Calculations with PET-OMat-S in UPET are used to find the biaxial strain in the (001) plane at which the mean nearest-neighbour distance of ScTaO4 (P2_1/c) equals 1.9681 Å to within 0.0010 Å. Only the settings -3.6, -2.4, -1.2 and 0 % were available for the runs.

A first run is made at −3.6 % and gives 1.9388 Å. It is known that stretching a crystal usually moves its atoms apart. With the present value too low, the next run therefore uses −2.4 %, which yields 1.9480 Å.

From a straight line through the last two points, about +0.2 % should reach the target. Running at the nearest setting, 0 %, gives 1.9687 Å. The tolerance is satisfied at this point, which concludes the search.